### The biaxial strain in the (010) plane needed for a given maximum atomic spin moment of Fe3CoB4 (Pm)

For Fe3CoB4 (Pm), the task is to find the biaxial strain in the (010) plane at which the maximum atomic spin moment comes to 1.230 μB, give or take 0.010 μB. The runs were done with PBE in VASP. One thing to be aware of is that the setting cannot be varied freely. Runs are possible at -3.6, -2.4, -1.2 and 0 % and at no other values.

Starting at 0 %, the value is 1.293 μB.

Starting at an extreme setting has a useful consequence here: the value was too high, so every remaining candidate lies on the same side. The next run used -2.4 % and returned 1.174 μB.

A linear estimate from the last two runs suggests -1.3 %. I ran the nearest available setting, -1.2 %, and got 1.235 μB.

That is within the tolerance, so the search stops here.